The task was to set the biaxial strain in the (100) plane so that BaSrTi2O6 (P4/mmm) had a volume per atom of 12.191 Å³, within 0.020 Å³. Calculations with PBEsol in Quantum ESPRESSO answered it. We could run the calculations at -0.75, 0, +0.75 and +1.5 % and at no other settings.

At −0.75 %, the first run gave 12.073 Å³. So far the result was too low. It is known that stretching a crystal usually gives it more volume. That pointed to +0.75 % as the next setting. The run gave 12.317 Å³.

A linear estimate put the target at about −0.02 %. The next run used 0 %, the nearest setting. Result: 12.194 Å³. The target was 12.191 Å³, and this result fell within the tolerance. The search ended.

For reference, every run is listed below in the order it was made.

```
strain (%)  volume per atom (Å³)
−0.75                     12.073
0.75                      12.317
0                         12.194
```